The pressure at which the lattice parameter c of NbWCN (P3m1) equals 10.654 Å, to within 0.003 Å, is found by calculations in VASP 6.6.1 with r2SCAN. Admissible settings: 0, 3, 6, 9 and 12 GPa. No intermediate values can be computed.

Starting at 0 GPa gives 10.696 Å. The current result is too high. It is known that pressure usually shortens the lattice parameters. The search therefore moves to 3 GPa, which yields 10.680 Å. From the last two runs, a straight line puts the target near 7.9 GPa. Taking the closest setting, 9 GPa, gives 10.647 Å. The target is enclosed by the runs at 3 GPa and 9 GPa. At 6 GPa, between them, the value is 10.663 Å. Result: no setting is within the tolerance. The target 10.654 Å is bracketed by the neighbours 6 GPa and 9 GPa, but both miss it. Closest: 9 GPa, with 10.647 Å. Linear estimate for the target: about 7.7 GPa.